# Selecting a crystal with a prescribed transverse speed of sound from crystals of space group P4/mmm

The task is to identify which of 11 crystals of space group P4/mmm reaches a transverse speed of sound of 2.898 km/s within 0.100 km/s. Calculations with MACE-MPA-0 in MACE 0.3.16 treat one candidate at a time.

Earlier calculations provide the mean nearest-neighbour distance for all candidates. These values are collected below.

```
candidate,mean nearest-neighbour distance (Å)
CdSnS2,2.8332
Fe2PdRu,2.5967
Hf2VRu,2.8253
SrAsNO2,2.1122
InPbO2,2.5637
Sr2RuPbO6,2.1892
AlAg,2.8586
V13Co3,2.5474
ZrTiC2,2.2820
NbVSiC,2.2883
Sc2AlGaN4,2.1573
```

Among crystals of space group P4/mmm, a larger mean nearest-neighbour distance mostly goes with a smaller value of transverse speed of sound, according to earlier results. The search makes use of this.

The calculation for CdSnS2, taken first, yields 2.007 km/s. Because the result is too low, Fe2PdRu is calculated next. Its mean nearest-neighbour distance of 2.5967 Å is smaller, and it yields 2.839 km/s. The crystal therefore meets the requirement, and no further candidate is examined.